We seek the strain along [0001] under uniaxial stress that brings the volume per atom of TiAl10W (P312) to 15.43 Å³. The tolerance is 0.01 Å³. Calculations use PBEsol in GPAW. Calculations are available only at -3, -2, -1 and 0 %.

The search begins at −1 %, with a result of 15.50 Å³.
The value so far is too high. Since stretching a crystal usually gives it more volume, the next run uses −3 %. It gives 15.37 Å³.
The last two runs suggest, by a straight line, about −2.1 %. The closest setting we can use is −2 %. It yields 15.43 Å³.
It matches the target of 15.43 Å³ within the tolerance. No further runs are needed.